Matching a required density within a set of crystals of space group P2/m that contain nitrogen

The task is to pick out, from 11 crystals of space group P2/m that contain nitrogen, a crystal whose density is 5.5 g/cm³ within 0.3 g/cm³. Candidates are run one after another with PBEsol in Quantum ESPRESSO 7.5.

Before starting, the mean atomic mass of each crystal is available, as follows.

```
candidate,mean atomic mass (u)
ZrW2MoN4,76.36
ZrHf2WN4,86.01
HfTi7N8,39.10
ZrHfTiRuN4,59.33
YSc5N6,33.14
ScInN2,46.95
YSc2GaN4,38.07
Y6ScInN8,50.33
Nb7MoN8,53.65
Hf3Ti3CN5,63.43
Nb6CN5,53.29
```

Guide for the search: among crystals of space group P2/m that contain nitrogen, the mean atomic mass and the density have mostly risen together in earlier results, a higher mean atomic mass going with a higher density. First candidate: HfTi7N8, density 6.8 g/cm³. Result above target. Next candidate YSc5N6, whose mean atomic mass of 33.14 u is lower. It gives 4.7 g/cm³. Linear estimate from the last two results: target near a mean atomic mass of 35.41 u. Closest remaining candidate is YSc2GaN4 (38.07 u). Result: 5.4 g/cm³. This crystal meets the target of 5.5 g/cm³. Search ended after three runs.